To establish the share of Pt replaced by Pd that gives TiPt3Si3Ge (Pm) a lattice parameter c of 6.224 Å (tolerance 0.008 Å), a series of PBEsol calculations was performed with SIESTA 5.4.2. Runs are available at 0, 33.3, 66.7 and 100 % and at no other settings.

At 66.7 %, the initial run gave a value of 6.523 Å. As this exceeds the target and the direction of change was not yet known, we performed a further calculation at 100 %, which yielded 6.625 Å. As the result moved the wrong way, the next point was chosen on the opposite side, at 33.3 %, where the value was 6.219 Å. The result is within the tolerance, and no further runs were needed. In total the search took three runs.